### Selection of crystals that contain antimony by shear modulus

The search seeks, among 9 crystals that contain antimony, one with a shear modulus of 13 GPa to within 1 GPa, calculating each candidate in turn with SevenNet-0 in SevenNet.

The volume per atom of each candidate, known from earlier calculations, is listed below.

```
candidate     structure  volume per atom (Å³)
Al4GaB3Sb8           Cm                24.801
Li16Sb2N8O          R-3                 9.997
NiSnSb2             R3m                28.757
Al2Ga3InSb6        P3m1                31.197
NbSbO5           Cmc2_1                14.669
Al3GaSb2As2        P3m1                26.859
Pd3Sb4             C2/m                22.036
Rb2Al2BiSbO7       P3m1                19.252
ScFeBiSbO6           R3                13.740
```

Earlier results for crystals that contain antimony show that those with a larger volume per atom mostly have a lower shear modulus, which guides the choice of candidates.

Starting with ScFeBiSbO6, the result is 31 GPa. To lower the result, Pd3Sb4, with a larger volume per atom of 22.036 Å³, is calculated next: 11 GPa. A straight line through the last two results puts the target at a volume per atom of about 21.206 Å³. Of those left, Rb2Al2BiSbO7 comes nearest (19.252 Å³) and gives 16 GPa. The results so far and the search rule place the sought crystal at a volume per atom between 19.252 Å³ and 22.036 Å³, but none of the remaining candidates falls in this range. The closest result, 11 GPa, was obtained for Pd3Sb4.